Searching over thickness of a film with (11-20) faces for a target density of states near the Fermi level in CoNiO2 (R-3m)

I looked for the thickness of a film with (11-20) faces at which CoNiO2 (R-3m) has a density of states near the Fermi level of 0.97 states/eV per atom, allowing 0.02 states/eV per atom either way, and used PBE in CP2K 2026.2 for every run. The structures used here had already been relaxed with PBEsol. The settings are limited to 4.2, 5.6, 7 and 8.3 Å, so any run has to use one of them.

At 8.3 Å, the first run gave 0.66 states/eV per atom. My first run used a setting at one end of the available range, and its value was already too low. That left only the settings on one side, so I ran 7 Å next, which gave 0.70 states/eV per atom. That moved toward the target without reaching it. I continued to 5.6 Å and got 0.82 states/eV per atom. Since the last step helped but fell short, I moved on to 4.2 Å, which gave 0.98 states/eV per atom. Since this lies within the tolerance, no further runs were needed. The search took four runs in total.